At which pressure does the volume per atom of HfN (rock salt) come to 11.50 Å³, within 0.02 Å³? Calculations with CHGNet 0.3.0, run in the chgnet package, are used to find out. Results can only be obtained for 0, 2, 4, 6 and 8 GPa.

The first run, at 0 GPa, gives 11.64 Å³. At this stage the result is too high. It is known that pressure lowers the volume per atom, so the search moved to 4 GPa, which gave 11.45 Å³. The target lies between the results at 0 GPa and 4 GPa, so the next run is at 2 GPa, between the two. It gives 11.53 Å³. No available setting reaches 11.50 Å³ within the tolerance. The adjacent settings 2 GPa and 4 GPa give results on either side of it. Setting 2 GPa is the closer, with 11.53 Å³, and a linear estimate between the two gives about 2.7 GPa.